**Which of the crystals that contain zinc has the wanted Debye temperature**

The task is to find, among 11 crystals that contain zinc, a crystal with a Debye temperature of 243.16 K, give or take 6.00 K. We compute the candidates one by one with PBE+D3 in SIESTA 5.4.2. Known values of the mean atomic mass for the candidates:

```
candidate     structure  mean atomic mass (u)
Ba2ZnHgO4        P4/mmm                 75.58
ZnCu2GeTe4        I-42m                 96.94
ZnCu2GeSe4        I-42m                 72.62
ZnO            wurtzite                 40.69
Zn3CdSe4           P3m1                 78.05
ZnCdSeS            P3m1                 72.21
Zn4TeSe3          P-43m                 78.25
ZnGeAs2           I-42d                 71.96
ZnTe        zinc blende                 96.49
Zn3CdO4            P3m1                 46.57
MgZnAl4O8         F-43m                 23.26
```

Earlier results show a trend for crystals that contain zinc. A higher mean atomic mass usually comes with a lower Debye temperature. We choose candidates with this in mind.

We start with ZnTe, which gives 193.36 K. That falls short. A lower mean atomic mass should help, so we take Zn4TeSe3 with 78.25 u. It yields 241.09 K. This crystal is the one we were looking for.